The question is which biaxial strain in the (0001) plane brings the electron–phonon coupling constant of Lu (hcp) to 0.555, within 0.005. Runs with r2SCAN in the unnamed code are used to find it. Runs could be carried out at 0, +1, +2 and +3 % and at no other setting.

A first calculation is made at 0 %. It yields 0.657. The first run was made at an extreme setting. Its result was too high. This left only the settings on one side as candidates. The next choice was +1 %, which gave 0.611.

Following a straight line through the two latest results, the target should lie near +2.2 %. The run is made at +2 % and yields 0.579. Drawing a straight line through the last two points places the target near +2.7 %. At +3 %, the nearest setting, the result is 0.558. This value is within the tolerance. The search ends after four runs.